For SiSn (wurtzite), we look for the biaxial strain in the (0001) plane at which the mean nearest-neighbour distance comes to 2.6081 Å, within 0.0010 Å. Each run is a calculation with PBEsol in VASP. Calculations are available only at the following settings: 0, +0.75, +1.5 and +2.25 %.

A first run at +1.5 % yields 2.6105 Å. The value so far is too high. Since stretching a crystal usually moves its atoms apart, the next setting should lie on the side this indicates, so we try 0 %. It gives 2.5918 Å. One of the runs at 0 % and +1.5 % is above the target and the other below, so +0.75 %, between them, comes next. It gives 2.6042 Å. Since +0.75 % and +1.5 % are adjacent settings and their results bracket 2.6081 Å without either being close enough, no setting satisfies the target. The best we can do is +1.5 %, which gives 2.6105 Å. A straight line through the two results crosses the target near +1.21 %.